Which of 14 crystals of space group R-3 that contain oxygen has a minimum optical phonon frequency of 115.51 cm⁻¹, within 5.00 cm⁻¹, is determined with MACE-MPA-0 in MACE 0.3.16, the minimum optical phonon frequency being calculated for one candidate at a time.

The table below gives the mean atomic mass, which is known beforehand for each candidate.

```
candidate   mean atomic mass (u)
ZrHgB2O6                   40.94
MgTiO3                     24.03
Sc2AlRuO6                  31.40
SiPbB2O6                   35.29
MgSiO3                     20.08
Sc3InO6                    34.57
La2YGaO6                   53.24
Na2MgSi2O6                 20.22
Sc2SnPbO6                  51.18
AlGaO3                     28.94
MgSnO3                     38.20
MnFeC2O6                   23.08
Li2ReMoO6                  39.20
ScFeBi2O6                  61.48
```

For crystals of space group R-3 that contain oxygen, a higher mean atomic mass has mostly been found together with a lower minimum optical phonon frequency. The next candidate is chosen on this basis.

For ZrHgB2O6, taken first, the minimum optical phonon frequency is found to be 86.99 cm⁻¹. Too low a value is obtained, so the search moves to a lower mean atomic mass. For SiPbB2O6, with 35.29 u, the result is 83.16 cm⁻¹. The value obtained for SiPbB2O6 does not follow the expected tendency and moves away from the target. The mean atomic mass alone is thus not decisive, and the search proceeds. As the value is too low, Sc2AlRuO6 is calculated next, its mean atomic mass being lower at 31.40 u. The result is 185.78 cm⁻¹. A straight line through the last two results places the target at a mean atomic mass of about 34.06 u. Of the remaining candidates, Sc3InO6 comes nearest (34.57 u) and gives 117.31 cm⁻¹. The crystal sought is thus found after four runs.